Finding the pressure that gives ZrAl3 (I4/mmm) the wanted mean nearest-neighbour distance

The question is simple to state: what pressure gives ZrAl3 (I4/mmm) a mean nearest-neighbour distance of 2.83 Å, to within 0.01 Å? Calculations with r2SCAN in VASP provide the answer. I can only run the calculation at the following settings: 0, 2.5, 5 and 7.5 GPa.

My first run is at 2.5 GPa. The result is 2.81 Å.

My result is too low at this point. Since pressure usually brings the atoms closer together, the next setting should be 0 GPa. It gives 2.83 Å.

That is close enough to the target of 2.83 Å, and I stop after two runs.